I want to know at which strain along [001] under uniaxial stress the uniaxial stress of AlGaIn2Sb2As2 (Cm) comes to 1.05 GPa, within 0.10 GPa. To find out, I run PBEsol calculations in CP2K 2026.2. I can only run the calculation at the following settings: -1.6, -0.8, +0.8 and +1.6 %.

The first run, at −0.8 %, gives −0.56 GPa. My result is too low at this point. Since more stretching needs more tensile stress, the next setting should be +1.6 %. It gives 1.10 GPa.

That meets the tolerance, and the search is complete. If I interpolate between the runs, the value of exactly 1.05 GPa lies at about +1.528 %.